## Finding the pressure that gives ZnCrFeHg (P4mm) a chosen lattice parameter a

For ZnCrFeHg (P4mm), we searched for the pressure at which the lattice parameter a equals 3.0890 Å to within 0.0020 Å, using PBEsol as implemented in GPAW 26.7.0. Only the settings 0, 2, 4, 6 and 8 GPa are accessible in these calculations.

The search begins at 0 GPa, with a result of 3.1020 Å.

Our value is too high. We know that pressure usually shortens the lattice parameters, so the next setting to try is 2 GPa, and it yields 3.0888 Å. That result lies within the tolerance, so the search stops after two runs.